The question here is which strain along [11-20] under uniaxial stress gives TaNbN2 (P3m1) a volume per atom of 10.503 Å³, within 0.010 Å³. We calculate the volume per atom with PBEsol, using VASP 6.6.1. We can only run the calculations at -2, -1, 0, +1 and +2 %.

We begin with a run at 0 %, which gives 10.445 Å³. The current value is too low, and stretching a crystal usually gives it more volume. The next setting is therefore +1 %. It returns 10.498 Å³. This lies within the tolerance of the target, so the search ends after two runs.